**Matching a target refractive index within crystals of space group R-3**

A crystal is sought among 8 crystals of space group R-3 whose refractive index lies within 0.030 of 1.926. The candidates are calculated in turn with LDA, run in VASP. Before these calculations, the structures had been relaxed with a different method, r2SCAN.

Values of minimum direct gap, known from earlier calculations, are as follows for each candidate.

| candidate | minimum direct gap (eV) |
|---|---|
| CaPbO3 | 1.84 |
| RbPF6 | 7.26 |
| ZnSnO3 | 1.58 |
| HfZnO3 | 4.15 |
| MgHfO3 | 4.93 |
| CaTiO3 | 3.61 |
| RbAsF6 | 5.52 |
| ZnGeO3 | 2.65 |

For crystals of space group R-3, earlier results suggest that a larger minimum direct gap usually comes with a lower refractive index, so the choice follows that trend.

For HfZnO3, chosen first, the result is 2.172. The value is too high. Moving to a larger minimum direct gap, we calculate RbAsF6, whose minimum direct gap is 5.52 eV, and obtain 1.429. A linear estimate places the target near a minimum direct gap of 4.60 eV. The next candidate is MgHfO3 (4.93 eV), the closest of those remaining, with a result of 1.990. The search ends here without a result. According to the results so far and the rule that guided the search, the minimum direct gap of the wanted crystal should lie in the interval from 4.93 eV to 5.52 eV. No untried candidate has a minimum direct gap in that interval. The closest value, 1.990, belongs to MgHfO3.